## Adjusting strain along [11-20] under uniaxial stress to reach a specified transverse strain in Si3Ge5 (P3m1)

Which strain along [11-20] under uniaxial stress gives Si3Ge5 (P3m1) a transverse strain of 0.208 %, to within 0.020 %? This is determined by calculations with Tersoff in LAMMPS. The available settings are -1, -0.5, +0.5 and +1 %, and runs at any other setting are not possible.

At +1 %, the result is -0.205 %. Value too low. The correction follows from the fact that a crystal that is stretched in one direction usually shrinks across it, so -0.5 % is run next and gives 0.108 %. A straight line through the last two runs reaches the target at about -0.98 %. The nearest available setting is -1 %, which gives 0.218 %. This matches the target within tolerance. Three runs in total.